Using VASP 6.6.1 with PBEsol, the search determines the share of Sn replaced by In at which the lattice parameter a of Ag7Au2Sn3 (Amm2) equals 9.3825 Å, within a tolerance of 0.0040 Å. The available settings are 0, 33.3, 66.7 and 100 %, and runs at any other setting are not possible.

Starting at 100 %, the workflow obtains 9.2974 Å.

With the starting setting at the edge of what is available and its result below the target, the search can only proceed in one direction. It moves to 66.7 %, where the calculation returns 9.3280 Å.

From the last two points, a linear estimate places the target at roughly 7 %. The run at 0 %, the closest setting on offer, returns 9.3848 Å.

The value is close enough to the target, and the workflow ends the search at this point.